Target density of ScN (rock salt): determination of the share of Sc replaced by Al

The share of Sc replaced by Al is sought at which ScN (rock salt) has a density of 4.269 g/cm³ within 0.010 g/cm³. Each run is an LDA calculation in VASP. The choice of setting is restricted to 0, 25, 50, 75 and 100 %.

A first run at 75 % yields 4.200 g/cm³. The value is too low. With only one run, the direction is unknown, so 25 % is tried next and gives 4.365 g/cm³. A straight line through the last two runs reaches the target at about 54 %. The nearest available setting, 50 %, gives 4.266 g/cm³. The result is within the tolerance, so the search stops here, after three runs.